What pressure gives Ni2AsP (C2/m) a lattice parameter b of 3.5050 Å, within 0.0030 Å? MACE-MPA-0 calculations in MACE provide the answer. The choice is limited to 0, 2, 4, 6 and 8 GPa, since runs are possible only there.

A first run at 0 GPa yields 3.5568 Å. So far the result is too high, and pressure usually shortens the lattice parameters. The search therefore continues with 2 GPa, giving 3.5411 Å.

A linear estimate from the last two runs puts the target near 6.6 GPa. The closest available setting is 6 GPa, which gives 3.5150 Å. Through the last two results, a straight line meets the target at about 7.5 GPa, so the next run is at 8 GPa. It gives 3.5037 Å. The search therefore ends, since the result is within the tolerance.